The aim was to find the biaxial strain in the (10-10) plane at which the mean nearest-neighbour distance of FeCu (WC type) reached 2.440 Å, within 0.004 Å. This was done with r2SCAN calculations in VASP. Only the settings -3, -2, -1 and 0 % were available for the runs.

A first run was made at 0 % and gave 2.518 Å.

The result up to this point had been too high. As stretching a crystal usually moves its atoms apart, -1 % lay on the side that should correct this, and it gave 2.493 Å.

A straight line through the last two runs reached the target at about -3.1 %. The nearest available setting was -3 %, which gave 2.442 Å.

This met the target within the tolerance, which concluded the search.

The complete sequence of runs is summarised in the table that follows.

```
strain (%),mean nearest-neighbour distance (Å)
0,2.518
-1,2.493
-3,2.442
```